Which of these 12 crystals that contain ruthenium has a net spin moment per atom of 0.476 μB, within 0.030 μB? To answer that, the candidates were calculated one at a time with PBE in Quantum ESPRESSO 7.5. For the crystal structures, a relaxation with another method, PBEsol, was done first. From earlier calculations, the density of states near the Fermi level of each candidate is already known:

| candidate | DOS within 0.2 eV of the Fermi level (states/eV per atom) |
|---|---|
| MnNiRuGe (F-43m) | 0.695 |
| HfRuPb2O6 (Fm-3m) | 0.281 |
| FeRuBi2O6 (C2/m) | 0.552 |
| ScRuBi2O6 (P4/mmm) | 0.342 |
| V2FeRu (P4/mmm) | 1.189 |
| CoNiRu2 (P-6m2) | 1.032 |
| FeRuBi2O6 (R3) | 0.614 |
| HfRuPb2O6 (I4mm) | 0.286 |
| CoNiCuRu (F-43m) | 1.170 |
| TaRuPb2O6 (Pmm2) | 0.271 |
| Ru4SiGe (P-6m2) | 1.276 |
| SrRu2PbO6 (Imm2) | 0.415 |

For crystals that contain ruthenium, earlier results suggest a trend: the density of states near the Fermi level and the net spin moment per atom tend to rise together, so those with a higher density of states near the Fermi level mostly have a larger net spin moment per atom. This guides which one to pick.

The first candidate is CoNiCuRu, and its net spin moment per atom comes out at 0.970 μB.

That is too high, so the next candidate should have a lower density of states near the Fermi level: FeRuBi2O6 (C2/m), with a density of states near the Fermi level of 0.552 states/eV per atom. It gives 0.486 μB.

This is close enough to the target of 0.476 μB, so the search ends here, after two runs.